**Screening crystals of space group Cmcm that contain cobalt for a target volume per atom**

One candidate at a time, PBE runs in VASP 6.6.1 look for a crystal among 11 crystals of space group Cmcm that contain cobalt with a volume per atom of 14.82 Å³, within 0.30 Å³.

The table gives the known mean atomic mass for every candidate.

| candidate | mean atomic mass (u) |
|---|---|
| Sc2Al9Co3 | 36.4 |
| Ba3Co4Pt4 | 129.8 |
| Ti2Co2MoSi3 | 49.2 |
| LiDy3Cr2Co | 93.9 |
| PrIn3CdCo | 109.5 |
| Nd2CdCo4Ge4 | 84.3 |
| Zr2CoGe4 | 76.0 |
| SrAl4Co | 42.4 |
| BaCoSO | 61.1 |
| LaIn2Co | 106.9 |
| Ca3Co2Ge3 | 57.0 |

Among crystals of space group Cmcm that contain cobalt, those whose mean atomic mass is higher have mostly shown a larger volume per atom in earlier results. The search uses this as a guide.

1. LiDy3Cr2Co comes first. Its volume per atom is 21.56 Å³.
2. To come down, the next choice is Sc2Al9Co3, whose mean atomic mass of 36.4 u is lower. It gives 14.95 Å³.

This is the crystal that was wanted, and the search ends.